**Estimated Vickers hardness across crystals that contain phosphorus**

The question is which of 11 crystals that contain phosphorus has an estimated Vickers hardness of 5.55 GPa, within 0.10 GPa. I calculated the estimated Vickers hardness for one candidate at a time, with MACE-MPA-0+D3(BJ) in MACE.

Each candidate's formation energy is known from earlier calculations, as follows:

```
candidate	structure	formation energy (eV/atom)
Al4AsP3	P-43m	-0.54
In4PN3	P-43m	0.01
Al4As3P	P-43m	-0.46
Al2PN	P3m1	-0.81
Ga3BP4	R3m	-0.21
Al4SbAsP2	R3m	-0.37
GaIn3As2P2	P-4m2	-0.21
Al4Ga2Sb3AsP2	P1	-0.27
In4Sb3P	P-43m	-0.06
Ga4AsP3	Amm2	-0.39
Al3In2As4P	Imm2	-0.33
```

Among crystals that contain phosphorus, a higher formation energy mostly goes with a lower estimated Vickers hardness. That is what earlier results show. It guided my choice here.

1. The first candidate is Al4SbAsP2. Its estimated Vickers hardness comes out as 5.20 GPa.
2. Too low, so I picked Al4As3P, whose formation energy is lower at −0.46 eV/atom. Its result is 5.65 GPa.

That settles it, after two runs in total.